Target: ionisation energy equal to 5.60 eV within 0.10 eV, among 9 films with (100) faces. Method HSE06@PBE, code GPAW 26.7.0, one candidate per run. All calculations use structures relaxed previously with r2SCAN. The band gap of each candidate is known from earlier calculations:

| candidate | crystal structure | film | band gap (eV) |
|---|---|---|---|
| SiGeO4(100) | Cmmm | 15.2 Å | 4.82 |
| NaSbO3(100) | Pnma | 11.0 Å | 2.49 |
| Ga5As2P3(100) | C2 | 8.7 Å | 1.53 |
| Cd2TeSe(100) | Pmn2_1 | 6.7 Å | 2.17 |
| Ga2InAs2P(100) | Imm2 | 6.1 Å | 1.07 |
| LiC(100) | Immm | 5.4 Å | 4.55 |
| AlIn2As3(100) | I-4m2 | 6.3 Å | 0.93 |
| HfSnO4(100) | Cmmm | 10.2 Å | 2.86 |
| ZnCd2Se2S(100) | I-4m2 | 10.5 Å | 2.25 |

In films with (100) faces, the band gap and ionisation energy have mostly moved together in earlier results: a larger band gap, a higher ionisation energy. That is used to pick the next candidate.

First candidate: LiC(100), with an ionisation energy of 6.79 eV. Since the value is too high, a smaller band gap is needed. HfSnO4(100), with 2.86 eV, gives 8.49 eV. HfSnO4(100) breaks the expected trend, which shows that band gap does not account for everything. Since the value is too high, a smaller band gap is needed. AlIn2As3(100), with 0.93 eV, gives 5.36 eV. A linear estimate through the last two runs gives about 1.08 eV in band gap. The closest candidate not yet run is Ga2InAs2P(100), at 1.07 eV. It gives 5.54 eV. This crystal meets the target within the tolerance. Total: four runs.